We searched 11 crystals that contain indium for a crystal whose volume per atom equals 11.33 Å³ to within 0.70 Å³, calculating one candidate at a time with PET-MAD-S 1.6 in UPET. Known values of the mean atomic mass for all candidates were as follows.

```
candidate            mean atomic mass (u)
GaInBAs3 (P3m1)                        70
GaIn4Sb3P2 (Imm2)                      96
In3As2N (P3m1)                         85
ScAl2InN4 (P2/m)                       34
AlGa3In4AsN7 (Pm)                      54
In2Si2O7 (C2/m)                        36
InAuPd2 (Heusler)                     131
Al2GaInN4 (I-42m)                      37
AlIn5As5P (Pm)                         84
InCdS2Br (C2/m)                        74
Al2In3Sb3As2 (Imm2)                    91
```

Candidates were selected using the trend found earlier for crystals that contain indium: a higher mean atomic mass mostly came with a larger volume per atom.

1. Starting with In3As2N, we obtained 23.72 Å³.
2. The result was too high, so a crystal with a lower mean atomic mass was chosen next: ScAl2InN4, with a mean atomic mass of 34 u. It gave 10.04 Å³.
3. The straight line through the previous two results reached the target at a mean atomic mass of about 39 u. Among those left, Al2GaInN4 was nearest, at 37 u, and its result was 11.80 Å³.

This matched the target of 11.33 Å³ within the tolerance, so this crystal was the one being looked for.